Search over strain along [010] under uniaxial stress for MgZn6O7 (C2/m): the minimum direct gap should come to 1.25 eV within 0.01 eV. Calculations: PBEsol, Quantum ESPRESSO. Only the settings -2.4, -1.2, 0, +1.2 and +2.4 % are open for runs.

Initial setting 0 % gives 1.21 eV.

The value is below the target, and the direction is not yet known. Second run at +2.4 % gives 1.25 eV.

This meets the target within the tolerance, and no further runs are needed.